Screening crystals of space group P4/nmm that contain tellurium for a target elastic constant C12

The target is an elastic constant C12 of 52.46 GPa within 2.00 GPa. Candidates are 8 crystals of space group P4/nmm that contain tellurium, calculated successively with r2SCAN in the unnamed code. The mean nearest-neighbour distance of each candidate is known from earlier calculations, as listed below.

```
candidate  mean nearest-neighbour distance (Å)
ThSbTe                                   3.241
ZrGeTe                                   2.868
NaLiTe                                   2.917
ThAsTe                                   3.118
ZrSnTe                                   3.012
ThInTe                                   3.166
NaAgTe                                   3.012
ThBiTe                                   3.269
```

For crystals of space group P4/nmm that contain tellurium, earlier results link a larger mean nearest-neighbour distance mostly to a higher elastic constant C12. This guides the selection.

1. The calculation begins with NaLiTe and yields 5.31 GPa.
2. This is too low, so a crystal with a larger mean nearest-neighbour distance follows: ThInTe (3.166 Å), giving 72.43 GPa.
3. Linear estimation suggests a mean nearest-neighbour distance of about 3.092 Å. Among those left, ThAsTe (3.118 Å) is closest, with a result of 52.97 GPa.

With this result, the crystal matching 52.46 GPa is found.